Calculations with r2SCAN in VASP 6.6.1 are used to find the biaxial strain in the (0001) plane that brings the volume per atom of Al3SbAsP (P3m1) to 23.0 Å³, within 0.1 Å³. Calculations can be done at -4.5, -3, -1.5 and 0 % and at no other setting.

The first value, obtained at 0 %, is 24.1 Å³. It is known that stretching a crystal usually gives it more volume. With the current value too high, the search continues at -1.5 %, which yields 23.6 Å³. By a linear estimate from the last two runs, the target lies at about -3.3 %. The next run is at -3 %, the nearest available setting, and gives 23.0 Å³. With this value the target of 23.0 Å³ is met, and no further run is needed.